# Search among crystals of space group F-43m for a target band gap

Which of 12 crystals of space group F-43m reaches a band gap of 1.239 eV? A deviation of up to 0.100 eV is accepted. The candidates are calculated one after the other, using PBE in CP2K.

For each candidate, the formation energy was calculated earlier. The table below collects these values.

<table>
<tr><th>candidate</th><th>formation energy (eV/atom)</th></tr>
<tr><td>CaHfMoO6</td><td>-2.67</td></tr>
<tr><td>LaYMgOs</td><td>0.05</td></tr>
<tr><td>Mg2AuGe</td><td>-0.12</td></tr>
<tr><td>TiNiWMo</td><td>-0.05</td></tr>
<tr><td>CaZrHfPbO6</td><td>-2.85</td></tr>
<tr><td>Hf5SiN8</td><td>-1.60</td></tr>
<tr><td>MgZnAl4O8</td><td>-2.78</td></tr>
<tr><td>V4GeS8</td><td>-0.86</td></tr>
<tr><td>TaNbW2</td><td>-0.07</td></tr>
<tr><td>ZnTeO4</td><td>-0.58</td></tr>
<tr><td>BaTaSbO6</td><td>-2.27</td></tr>
<tr><td>CaZrSnPbO6</td><td>-2.18</td></tr>
</table>

For crystals of space group F-43m, earlier results link the formation energy to the band gap. A higher formation energy mostly means a smaller band gap. Candidates are chosen accordingly. The first calculation is for LaYMgOs. The result is 0.000 eV. Since the value is too low, V4GeS8 follows. Its formation energy of -0.86 eV/atom is lower. The calculation gives 0.000 eV. The result falls short. The search moves to a lower formation energy. The candidate is Hf5SiN8, at -1.60 eV/atom. The result is 1.162 eV. This crystal matches the target of 1.239 eV. The search is complete after three runs.